This search looks for the strain along [010] under uniaxial stress at which the band gap of BaHf2O5 (C2/m) comes to 5.28 eV, to within 0.02 eV. HSE06@PBE calculations, run in GPAW 26.7.0. Structures were relaxed beforehand with PBEsol. We can compute at 0, +0.75, +1.5 and +2.25 %, and at no setting in between.

The first calculation, at 0 %, returns 5.32 eV.

Starting at an end of the range gave a value that was too high. That leaves settings on one side only. The next run uses +0.75 % and gives 5.20 eV. 0 % and +0.75 % are adjacent settings whose results enclose 5.28 eV. Neither is within tolerance, so the search stops without a match. 0 % is nearer, at 5.32 eV. By linear interpolation the target would be reached at about +0.25 %.